For Sr3ZrTi2O9 (P-3m1), the biaxial strain in the (11-20) plane is sought at which the in-plane stress equals 3.75 GPa, within 0.40 GPa. Calculations with PET-OMAD-S, carried out in UPET, provide the answer. Only the settings -1.5, -0.75, +0.75 and +1.5 % are accessible to calculation.

A first calculation at +0.75 % yields 2.33 GPa.
At this stage the result is too low. It is known that more stretching needs more tensile stress, and the search therefore moves to +1.5 %, where the value is 4.52 GPa.
For the neighbouring settings +0.75 % and +1.5 %, the results lie on either side of the target of 3.75 GPa. Neither is close enough to it. A linear estimate puts the target at about +1.24 %, and the closest of the available settings is +1.5 %, which gives 4.52 GPa.